Using PBE in GPAW, we look for the biaxial strain in its plane that brings the band gap of Al2SeS (single layer) to 1.991 eV, within 0.008 eV. The runs can only be made at the following settings: -2, -1, 0, +1 and +2 %.

A first calculation at -1 % yields 2.087 eV. That is too high. To find out which way to move, a second run at 0 % is needed. It gives 2.038 eV. From the last two runs, a linear estimate gives about +1.0 %. The run at +1 %, the nearest setting available, yields 1.986 eV. This meets the tolerance, and the search finishes.